This brief records a search among 11 crystals of space group Cc for a volume per atom of 11.9 Å³ (tolerance 0.5 Å³). Each candidate is calculated in turn with SIESTA 5.4.2 at the LDA level.

For all candidates, the mean atomic mass is available in advance, as follows.

| candidate | mean atomic mass (u) |
|---|---|
| TiSiN2O | 24.0 |
| AlGa2N3 | 34.7 |
| InAgSeS | 83.4 |
| AlGaPbO4 | 52.6 |
| ScAgSeS | 66.0 |
| AlAgSeS | 61.5 |
| AlB2N3 | 15.1 |
| AlIn2N3 | 49.8 |
| MgZn3O4 | 35.6 |
| PNO | 20.3 |
| GaAgSeS | 72.2 |

Earlier results for crystals of space group Cc show that those with a higher mean atomic mass mostly also have a larger volume per atom. This relation guides the choice of the next candidate.

1. The search starts with AlGa2N3, and the result is 10.8 Å³.
2. Being too low, the last result points to a higher mean atomic mass. MgZn3O4, with 35.6 u, is calculated next and gives 11.4 Å³.

This is the crystal that was sought, and the search ends here.